Locating the share of Al replaced by Zn at which AlN (wurtzite) attains a prescribed lattice parameter a

We ask what share of Al replaced by Zn brings the lattice parameter a of AlN (wurtzite) to 3.1368 Å, allowing a deviation of 0.0009 Å. The answer is sought through calculations with MACE-MPA-0 in MACE. It should be kept in mind that the available settings are restricted to 0, 5.56, 12.5 and 25 %, and no calculation can be performed between or beyond them.

The search opens with a run at 25 %, which gives 3.1505 Å.

The search began at an end of the available settings, where the result proved too high. With every remaining option on the opposite side, the natural next step was 5.56 %, and it produced 3.1364 Å.

This meets the target 3.1368 Å within the tolerance, which concludes the search after two runs.

If one interpolates between the runs, the value of exactly 3.1368 Å corresponds to about 6.11 %.